The search covers 8 crystals of space group Pmmm and looks for a density of states near the Fermi level of 0.779 states/eV per atom within 0.030 states/eV per atom. Each candidate is calculated in turn with LDA (VWN) in FLEUR MaX-R8.1. Before these calculations, each structure was relaxed with PBEsol. The following table gives the mean atomic mass of every candidate, known in advance.

```
candidate   mean atomic mass (u)
Al4NiCu2Ru                 49.35
Zn2NiCu                    63.25
MnFeCoNi                   57.10
NiCuRu2                    81.09
LiLaGeP2                   56.09
FeCoNiPt                   92.14
TiAlCoIr                   81.50
NbMoB4                     38.68
```

The choice is guided by earlier results for crystals of space group Pmmm: a higher mean atomic mass there mostly comes with a higher density of states near the Fermi level.

The search starts with TiAlCoIr, whose density of states near the Fermi level comes out as 0.659 states/eV per atom. Since the value is too low, the next candidate is FeCoNiPt, whose mean atomic mass is higher (92.14 u). Result: 0.791 states/eV per atom. This crystal is the one sought, and the search ends.